### Finding a wanted change in volume per atom among yttrium-doped crystals that contain oxygen

Among 11 yttrium-doped crystals that contain oxygen, one is sought whose change in volume per atom equals 2.14 % within 0.10 %. Each candidate is calculated in turn with PBEsol in VASP 6.6.1.

For each candidate, the distance to the site's neighbours has already been calculated. These values are given in the table that follows.

```
candidate   crystal structure                     defect  mean distance to neighbours (Å)
ZrNbO4                  P-4m2  Y-doped, cell of 24 atoms                            2.229
HfNbO4                  P-4m2  Y-doped, cell of 24 atoms                            2.238
HfWO4                  P4/mmm  Y-doped, cell of 24 atoms                            2.287
ZrHf3O8                  Pmm2  Y-doped, cell of 24 atoms                            2.238
Mg3Zn5O8                 P3m1  Y-doped, cell of 48 atoms                            2.148
Ba3Hf2SnO9             P4/mmm  Y-doped, cell of 30 atoms                            2.821
ScMnO3                 P6_3cm  Y-doped, cell of 30 atoms                            2.273
LaNbO4                   C2/c  Y-doped, cell of 24 atoms                            2.379
LaCeO2                   R-3m  Y-doped, cell of 28 atoms                            2.389
La2SO2                  P-3m1  Y-doped, cell of 30 atoms                            2.280
LuPO4                I4_1/amd  Y-doped, cell of 36 atoms                            2.315
```

Earlier results for yttrium-doped crystals that contain oxygen show that those with a larger distance to the site's neighbours mostly have a smaller change in volume per atom. This guides the choice of candidates.

The first candidate is Y-doped La2SO2, whose change in volume per atom comes out as -1.36 %. Because the last result is too low, the search moves to a crystal with a smaller distance to the site's neighbours, namely Y-doped ZrNbO4 (2.229 Å). The result is 1.84 %. The value falls short of the target. The next choice is Y-doped Mg3Zn5O8, which has a smaller distance to the site's neighbours of 2.148 Å, and the calculation gives 2.11 %. That result is within the tolerance, so this is the crystal that was sought.